## Search of crystals that contain carbon for a set value of density

A density of 4.5 g/cm³, to within 0.2 g/cm³, is sought among 16 crystals that contain carbon. Each candidate in turn is calculated with PBE in VASP. The table below gives the known mean atomic mass of each candidate.

| candidate | mean atomic mass (u) |
|---|---|
| Cr2AlC (P4/mmm) | 35.75 |
| CdC3 (P4/mmm) | 37.11 |
| Si5GeC6 (P3m1) | 23.76 |
| Si3C4 (P-3m1) | 18.90 |
| GeB2C3 (Pmmm) | 21.71 |
| Li4CF (P4/mmm) | 9.79 |
| Al3C (P6_322) | 23.24 |
| B3C2 (R3m) | 11.29 |
| TiC (Pm-3m) | 29.94 |
| ZrB4C (Amm2) | 24.41 |
| Sn3C2 (P6/mmm) | 76.03 |
| Li2Be3C2 (P-3m1) | 9.28 |
| Nb3C2 (P6/mmm) | 60.55 |
| TiC (P4/mmm) | 29.94 |
| P3C2 (P-6m2) | 23.39 |
| RuC2 (I4_1/amd) | 41.70 |

Among crystals that contain carbon, a higher mean atomic mass has mostly gone with a higher density in earlier results, and the choice of candidates is guided by this.

First, Si3C4 is calculated, giving a density of 3.2 g/cm³. Too low, so the search moves to a higher mean atomic mass. TiC (Pm-3m), at 29.94 u, yields 3.9 g/cm³. A linear estimate from the last two results places the target at a mean atomic mass of about 39.40 u. The nearest remaining candidate is CdC3, at 37.11 u, which yields 5.6 g/cm³. Too high, so the search moves to a lower mean atomic mass. Cr2AlC, at 35.75 u, yields 4.6 g/cm³. Being within the tolerance, this crystal satisfies the search, and no further candidates are examined.